Tuning the lattice parameter c of SnPbTeS (P4/mmm) by pressure

For SnPbTeS (P4/mmm) I looked for the pressure that gives a lattice parameter c of 6.1563 Å, accepting a deviation of up to 0.0060 Å. The calculations were done with PET-OMat-S in UPET. The settings open to me are 0, 1, 2 and 3 GPa. Nothing in between can be run.

Starting point: 0 GPa, with a result of 6.2386 Å.

The value so far is too high. Since pressure usually shortens the lattice parameters, I moved to 1 GPa, which gave 6.1934 Å.

The straight line through the last two results meets the target at about 1.8 GPa. At 2 GPa, the closest setting, the result is 6.1528 Å.

That is within tolerance, so I stopped there.